I looked for one of 12 crystals of space group I-4m2 that contain nitrogen with an elastic constant C11 of 341 GPa within 10 GPa, calculating the candidates one by one with PBEsol in VASP.

From earlier calculations, the mean nearest-neighbour distance of each candidate is as follows:

| candidate | mean nearest-neighbour distance (Å) |
|---|---|
| Al2InAs2N | 2.2538 |
| Al2InP2N | 2.2009 |
| Al2GaAsN2 | 2.0304 |
| In3SbN2 | 2.3015 |
| AlB2N3 | 1.6454 |
| Ga2InB2N5 | 1.7822 |
| Ga3P2N | 2.1857 |
| In3As2N | 2.4298 |
| Al2GaN3 | 1.9033 |
| Sc2AlN3 | 2.0116 |
| AlGa2P2N | 2.1901 |
| Ga3As2N | 2.2430 |

Past results for crystals of space group I-4m2 that contain nitrogen show the mean nearest-neighbour distance and elastic constant C11 moving in opposite directions for the most part, with a larger mean nearest-neighbour distance generally meaning a lower elastic constant C11. That shaped the order of the search.

For Ga2InB2N5, the first candidate, the elastic constant C11 came out as 426 GPa.

With the result too high, I turned to Al2GaN3, which has a larger mean nearest-neighbour distance (1.9033 Å), and obtained 390 GPa.

A linear estimate from the last two points suggests a mean nearest-neighbour distance of roughly 2.0681 Å. The closest remaining candidate is Al2GaAsN2 at 2.0304 Å, which gave 195 GPa.

A linear estimate based on the last two runs points to a mean nearest-neighbour distance of about 1.9352 Å, so I took Sc2AlN3, whose mean nearest-neighbour distance of 2.0116 Å is the nearest remaining. It gave 271 GPa.

I've come to the end of the search without finding a match. Going by the results so far and the rule we've been searching by, the crystal we want should have a mean nearest-neighbour distance between 1.9033 Å and 2.0116 Å, but none of the candidates I haven't yet tried falls in that range. Over four runs in all, the nearest I got was Al2GaN3, at 390 GPa.